We search 9 crystals of space group Cmmm for a density of 15.117 g/cm³ within 0.300 g/cm³, running PBE in the unnamed code for one candidate after another. Known values of the mean atomic mass for the candidates:

| candidate | mean atomic mass (u) |
|---|---|
| WMo3Ge8 | 87.73 |
| Mg3ZnS4 | 33.32 |
| BaBe6C3 | 22.74 |
| Zr2Al3N | 46.23 |
| Si2SnB3 | 34.55 |
| TiTa7 | 164.31 |
| Hf2Si3 | 88.25 |
| CaF | 29.54 |
| Nb2Si2O | 51.60 |

The choice of candidate follows a trend seen in earlier results for crystals of space group Cmmm: a higher mean atomic mass mostly comes with a higher density. We start with Si2SnB3. Its density comes out as 4.191 g/cm³. The result is below the target. We move to a higher mean atomic mass and try TiTa7 (164.31 u), which gives 15.048 g/cm³. With this result, the sought crystal is found and the search is complete.